Setting the mean nearest-neighbour distance of GeO2 (P4_2/mnm) by variation of strain along [001] under uniaxial stress

Using PBE in CP2K, runs on GeO2 (P4_2/mnm) are made at several values of strain along [001] under uniaxial stress until the mean nearest-neighbour distance comes to 1.9059 Å, within 0.0010 Å. No settings other than -1, 0, +1 and +2 % could be computed in this series.

The series began at −1 %, with a result of 1.8967 Å.

The present result is too low, and because stretching a crystal usually moves its atoms apart, the appropriate side of the range is clear. The next run, at 0 %, returned 1.9061 Å.

The result agrees with the target of 1.9059 Å within the tolerance, so no further runs are needed. The search took two runs.

Interpolating between the runs, exactly 1.9059 Å would be reached at about −0.02 %.